Picking a crystal with a given Young's modulus from crystals of three elements

Using PET-OMAD-S in UPET 0.3.1, we calculate the Young's modulus of 8 crystals of three elements one by one until one comes within 8 GPa of 48 GPa.

For each candidate, the mean nearest-neighbour distance is already known from earlier calculations:

<table>
<tr><th>candidate</th><th>structure</th><th>mean nearest-neighbour distance (Å)</th></tr>
<tr><td>MoSiO5</td><td>Amm2</td><td>1.80</td></tr>
<tr><td>Ta2Al5Ag</td><td>P4/mmm</td><td>2.74</td></tr>
<tr><td>Al2RhRu</td><td>P4/mmm</td><td>2.56</td></tr>
<tr><td>ZnCd3Te4</td><td>P-43m</td><td>2.71</td></tr>
<tr><td>Na2Ag4S3</td><td>C2/m</td><td>2.56</td></tr>
<tr><td>Rb4ClF3</td><td>Pm-3m</td><td>2.98</td></tr>
<tr><td>CrWO6</td><td>P4/mbm</td><td>1.84</td></tr>
<tr><td>La3YAl8</td><td>P-4m2</td><td>2.95</td></tr>
</table>

The choice is guided by a trend seen in earlier results for crystals of three elements: the ones with a larger mean nearest-neighbour distance mostly have a lower Young's modulus.

The first candidate is CrWO6, and its Young's modulus comes out as 245 GPa. The result is above the target, so we move to a larger mean nearest-neighbour distance and try ZnCd3Te4, at 2.71 Å. It gives 43 GPa. This crystal meets the target of 48 GPa within the tolerance, and the search ends.